## Strain along [010] under uniaxial stress required for a target density of Al2O3 (C2/m)

Target: a density of 3.62 g/cm³ for Al2O3 (C2/m), within 0.01 g/cm³, set by strain along [010] under uniaxial stress. Runs use PET-OMAD-S+D3(BJ) in UPET. The accessible settings are limited to 0, +1.5, +3 and +4.5 %.

First run: 0 %, with 3.65 g/cm³. The current value is too high. It is known that stretching a crystal usually lowers its density, so the search moves to +1.5 % and obtains 3.62 g/cm³. The target 3.62 g/cm³ is met within the tolerance, which ends the search after two runs.